Goal: find, among 9 crystals of two elements, a crystal whose Debye temperature is 336.5 K give or take 8.0 K. Method: Stillinger-Weber, code: LAMMPS 22 Jul 2025, one crystal per run.

The table below lists the volume per atom of each candidate, taken from earlier calculations.

```
candidate    structure  volume per atom (Å³)
CdS           wurtzite                24.833
HgS        zinc blende                25.128
CdSe          wurtzite                27.678
CdS             P6_3mc                24.828
CdTe            P3_121                32.060
ZnS             P6_3mc                19.741
HgTe       zinc blende                33.698
HgS             P6_3mc                25.127
ZnTe               R3m                28.386
```

Earlier results for crystals of two elements show that those with a larger volume per atom mostly have a lower Debye temperature. We use this to guide the choice among the candidates. For ZnTe, the first candidate, the Debye temperature is 206.5 K. Too low. The next candidate is CdS (P6_3mc), with a smaller volume per atom of 24.828 Å³, and it gives 331.8 K. That is close enough to 336.5 K, and this crystal is the one we were after.